Target: a band gap of 0.600 eV, within 0.050 eV. Candidates: 10 films with (11-20) faces. Method: PBEsol in CP2K, one calculation at a time.

Each candidate has a known mean nearest-neighbour distance from earlier work. The values are these:

| candidate | crystal structure | film | mean nearest-neighbour distance (Å) |
|---|---|---|---|
| Ge4SnTe2S3(11-20) | R3m | 6.0 Å | 2.52 |
| GeSnTeSe(11-20) | R3m | 8.4 Å | 2.71 |
| SnPbSeS(11-20) | R3m | 4.3 Å | 2.71 |
| LaYC(11-20) | – | 7 Å, La at the surface | 2.35 |
| PtTeSe(11-20) | P3m1 | 7.8 Å | 2.52 |
| NbN(11-20) | WC type | 4.4 Å | 2.10 |
| LaAl2Ge2(11-20) | – | 8 Å, La at the surface | 2.66 |
| RbYS2(11-20) | R-3m | 6.1 Å | 2.80 |
| CdSe(11-20) | NiAs type | 4.1 Å | 2.77 |
| NbVCO(11-20) | R3m | 9.1 Å | 2.01 |

For films with (11-20) faces, a larger mean nearest-neighbour distance mostly goes with a larger band gap. We use this to pick the next candidate.

1. First candidate: RbYS2(11-20), giving 1.706 eV.
2. The last result is too high. So a crystal with a smaller mean nearest-neighbour distance is next: LaYC(11-20), with 2.35 Å. It gives 0.000 eV.
3. The last result is too low. So a crystal with a larger mean nearest-neighbour distance is next: LaAl2Ge2(11-20), with 2.66 Å. It gives 0.000 eV.
4. Too low. Next comes a crystal with a larger mean nearest-neighbour distance, CdSe(11-20) (2.77 Å). Result: 1.292 eV.
5. The result is above the target. So the next pick is GeSnTeSe(11-20), with a smaller mean nearest-neighbour distance of 2.71 Å. It gives 0.575 eV.

This is the crystal that was sought.